This entry records a search for the biaxial strain in the (0001) plane at which AlGaIn2O4 (P-31m) has a volume per atom of 12.353 Å³, to within 0.020 Å³. All runs use PBE in VASP. No settings other than -1.5, -1, -0.5 and 0 % could be computed in this series.

A first calculation was made at 0 %. It gave 12.698 Å³.

The present result is too high, and because stretching a crystal usually gives it more volume, the appropriate side of the range is clear. The next run, at -0.5 %, returned 12.583 Å³.

According to a linear estimate based on the last two runs, the target lies at about -1.50 %. The nearest possible setting is -1.5 %, and it gave 12.358 Å³.

The result agrees with the target of 12.353 Å³ within the tolerance, so no further runs are needed. The search took three runs.

The table below records each of these runs in the sequence in which it was performed.

| strain (%) | volume per atom (Å³) |
|---|---|
| 0 | 12.698 |
| -0.5 | 12.583 |
| -1.5 | 12.358 |